Goal: a volume per atom of 18.46 Å³ for SrNi2Ge2 (I4/mmm), within 0.01 Å³, by varying the strain along [001] under uniaxial stress. All runs use PBE in GPAW. Calculations can be run at 0, +1, +2 and +3 % and at no other settings.

A first run at 0 % yields 18.25 Å³.
With the value too low, the search moves toward +1 % because stretching a crystal usually gives it more volume. That run gives 18.34 Å³.
Drawing a straight line through the last two runs puts the target at about +2.3 %. The run at +2 %, nearest to it, gives 18.42 Å³.
The direction was right but the step too short. Going further, to +3 %, gives 18.49 Å³.
The search ends without a match: the results for +2 % and +3 %, adjacent settings, lie on either side of 18.46 Å³, yet both miss the tolerance. +3 % comes closest, giving 18.49 Å³. Interpolating linearly between them gives about +2.6 %.